To identify which of 12 crystals of space group Pm has a minimum direct gap of 1.40 eV within 0.08 eV, we compute the minimum direct gap of individual candidates sequentially with PBEsol in VASP 6.6.1.

Previously calculated values of the volume per atom are available for all candidates and are reported in the table that follows.

```
candidate       volume per atom (Å³)
Sr2TeSeO6                       15.7
Zr2TiPb3O9                      13.9
ZrGe2SnO6                       13.7
Sc2Br3Cl3                       29.8
Zn3HgS4                         20.7
Al5Ga2InSb2As6                  24.9
ZnAl2GeN4                       10.9
ScAl6GaN8                       11.0
Y2GaInN4                        15.5
K2S3N2O3                        20.3
Al2GaInS6                       22.8
Sc3AlO6                         11.5
```

The choice of the next candidate is informed by earlier results for crystals of space group Pm, in which the minimum direct gap tends to be smaller where the volume per atom is larger. For the first candidate, ZrGe2SnO6, the calculation yields 2.79 eV. This result is too high, so a crystal with a larger volume per atom is chosen next: Al2GaInS6, with a volume per atom of 22.8 Å³. It gives 1.43 eV. With this result, the desired crystal has been found after two runs in total.